## Searching crystals that contain zinc for one with the wanted mean nearest-neighbour distance

I looked for one of 13 crystals that contain zinc with a mean nearest-neighbour distance of 2.373 Å within 0.020 Å, calculating the candidates one by one with PBEsol+U in Quantum ESPRESSO.

The mean atomic mass of each candidate, which was already available, is shown in the table that follows.

```
candidate	mean atomic mass (u)
MgZn3Se4 (P-4m2)	67.0
ZnHgS2 (P3m1)	82.5
SrLaZnSbO6 (F-43m)	51.0
SrLaTaZnO6 (F-43m)	56.9
Mg4ZnSe5 (I4/m)	55.7
ZnAlSbSe (R3m)	73.3
ZnCd3S4 (P-43m)	66.4
ZnS (zinc blende)	48.7
Zn2BeSeS2 (P3m1)	47.1
K2ZnO2 (Immm)	35.1
SrLaNbZnO6 (F-43m)	48.1
Zn2SeS (P-4m2)	60.4
ZnHgSe2 (P-4m2)	106.0
```

Past results for crystals that contain zinc show the mean atomic mass and mean nearest-neighbour distance rising together for the most part, with a higher mean atomic mass generally meaning a larger mean nearest-neighbour distance. That shaped the order of the search.

I started with SrLaTaZnO6, which came out at 2.138 Å. Being below the target, this pointed towards a higher mean atomic mass, so I took ZnHgS2 next, with a mean atomic mass of 82.5 u, and got 2.385 Å. This crystal fits the target, so no further candidates needed checking.